Calculations with r2SCAN, run in GPAW, can tell us at which biaxial strain in its plane the maximum zone-centre phonon frequency without LO shift of AlSe (single layer) comes to 465.3 cm⁻¹, within a tolerance of 0.9 cm⁻¹. It helps to keep in mind that the calculations cover just -2, -1, 0, +1 and +2 %, and nothing beyond these settings.

We begin at 0 %, which gives 460.3 cm⁻¹. This falls short of the target. One result alone cannot tell us the direction to go, so we try +1 % next and get 455.9 cm⁻¹. The last two points, joined by a straight line, suggest about -1.1 %. So the next run is at -1 %, the nearest setting, with a result of 465.2 cm⁻¹. This result is within the tolerance, which brings the search to an end.

The table below lists every run described above, in the order in which it was carried out.

```
strain (%)  max. phonon at Γ, no LO shift (cm⁻¹)
0                                          460.3
1                                          455.9
-1                                         465.2
```